Search for the biaxial strain in the (001) plane that brings the band gap of Ge2OF2 (C2/m) to 3.00 eV, within 0.01 eV. The values are calculated with LDA in ABINIT. The crystal structures were relaxed beforehand with a different method, r2SCAN+rVV10. Only the following settings are available: -1.5, -1, -0.5 and 0 %.

First run: -1.5 %, giving 2.95 eV. A value that is too low at an end setting leaves one direction open. The search takes that direction. -1 % gives 2.98 eV. Draw a straight line through the last two results. It meets the target at roughly -0.67 %. Next run: -0.5 %, giving 3.01 eV. The result is close enough to the target 3.00 eV. No further run is needed.